Here we search for a density of 7.9 g/cm³, within 0.3 g/cm³, among 15 crystals that contain nitrogen. Candidates are calculated one at a time with rev-vdW-DF2 in CP2K. Each candidate comes with a known mean atomic mass, shown in this table.

```
candidate  structure  mean atomic mass (u)
HfSiGe4N8       C2/m                  43.5
Y3InN4         Pm-3m                  54.7
TaNb2N3        P-6m2                  68.1
CaLuH2N        P-6m2                  46.2
GaInN2         I-42d                  53.1
ZrIN            R-3m                  77.4
YAlN2           R-3m                  36.0
B2AsN           P3m1                  27.6
ZrTi2NbN4       P2/m                  42.0
YSc2Al2N5       C2/m                  30.3
GaIn2N3       I4/mmm                  56.9
ScAl4GaN6         Cm                  25.6
ZrNb2N3        P-3m1                  53.2
HfNbCN          P3m1                  74.4
Al3InP3N        Pmm2                  37.8
```

Earlier results for crystals that contain nitrogen show that those with a higher mean atomic mass mostly have a higher density. We use this to guide the choice.

Our first run is for B2AsN, which gives 4.6 g/cm³. The result is below the target. We therefore pick a crystal with a higher mean atomic mass, ZrNb2N3 (53.2 u), and get 7.9 g/cm³. That is close enough to the target of 7.9 g/cm³, so the search ends with this crystal after two runs.